## Tuning the band gap of W4Se5S3 (Pm) through the biaxial strain in the (001) plane

For W4Se5S3 (Pm), the band gap is to be brought to 0.808 eV, within 0.010 eV, by varying the biaxial strain in the (001) plane. Calculations with MS2 in VASP 6.6.1 supply the values. The structures used here are those obtained by relaxation with r2SCAN+D3(BJ). Only the settings -1.6, -0.8, 0, +0.8 and +1.6 % can be computed.

Run one is made at +0.8 % and gives 0.969 eV. Since the value is too high and one run cannot indicate the direction, −0.8 % is tried next and gives 1.079 eV.

The result went the wrong way, so the next setting, +1.6 %, lies on the other side. It gives 0.809 eV. With the target at 0.808 eV, the result falls within the tolerance. The search therefore stops.